## Finding the pressure that gives InAuCl4 (C2/m) a target lattice parameter c

For InAuCl4 (C2/m) we ask which pressure gives a lattice parameter c of 6.96 Å within 0.01 Å. The answer comes from a series of PBE+D3(BJ) calculations carried out in GPAW. Our choice is restricted to 0, 0.5, 1 and 2 GPa, because these are the only settings at which a run can be done.

The starting run at 0 GPa comes out at 7.03 Å.

So far the result is too high. We know that pressure usually shortens the lattice parameters, and this tells us which side to move to. The next setting is 0.5 GPa, and it gives 6.96 Å. This matches the target of 6.96 Å within the tolerance, so the search stops after two runs.